We search for the biaxial strain in the (010) plane at which the mean nearest-neighbour distance of HfTiSi4 (Amm2) reaches 2.531 Å within 0.001 Å, computing each run with PBE in VASP 6.6.1. Runs are possible only at -1.5, -1, -0.5 and 0 %, and the search therefore stays within this set.

We begin with a run at 0 %. It gives 2.538 Å. So far the value is too high. We know that stretching a crystal usually moves its atoms apart. The next run therefore uses -1 % and returns 2.531 Å. This is close enough to the target of 2.531 Å, and the protocol ends after two runs.